This search covers 16 films with (10-10) faces. The target surface energy is 1.69 J/m², within 0.10 J/m². Candidates are calculated one after the other with LDA in VASP 6.6.1.

Table: mean nearest-neighbour distance for each candidate, from earlier calculations.

| candidate | crystal structure | film | mean nearest-neighbour distance (Å) |
|---|---|---|---|
| GaAs(10-10) | wurtzite | 6.9 Å | 2.39 |
| TaVC2(10-10) | R-3m | 4.4 Å | 2.01 |
| Al5InSb6(10-10) | P31m | 6.5 Å | 2.65 |
| PtIr(10-10) | R-3m | 6.3 Å | 2.61 |
| RbFeMo2O8(10-10) | P-3m1 | 14.6 Å | 1.82 |
| Zr2HfN3(10-10) | P-3m1 | 5.5 Å | 2.06 |
| Ag2F(10-10) | CdI2 type | 10.0 Å | 2.32 |
| GaP(10-10) | wurtzite | 13.2 Å | 2.30 |
| MgTe(10-10) | wurtzite | 7.9 Å | 2.70 |
| Sc2VN3(10-10) | P-3m1 | 10.5 Å | 2.03 |
| LiCu2Sn(10-10) | P6_3/mmc | 10.9 Å | 2.44 |
| Hf2CN(10-10) | P-3m1 | 5.4 Å | 2.17 |
| CoPd(10-10) | P-3m1 | 6.8 Å | 2.43 |
| Mg2ZnO3(10-10) | P-3m1 | 5.1 Å | 1.88 |
| K2BrCl(10-10) | R-3m | 7.6 Å | 2.94 |
| MgAg(10-10) | R-3m | 4.3 Å | 2.74 |

Earlier results for films with (10-10) faces show a trend. Those with a larger mean nearest-neighbour distance mostly have a lower surface energy. This guides the choice of candidates. Zr2HfN3(10-10) is calculated first. The surface energy is 3.12 J/m². The last result is too high, so the search moves to a larger mean nearest-neighbour distance. LiCu2Sn(10-10) (2.44 Å) gives 1.73 J/m². This is the crystal we were looking for. No further candidate is needed.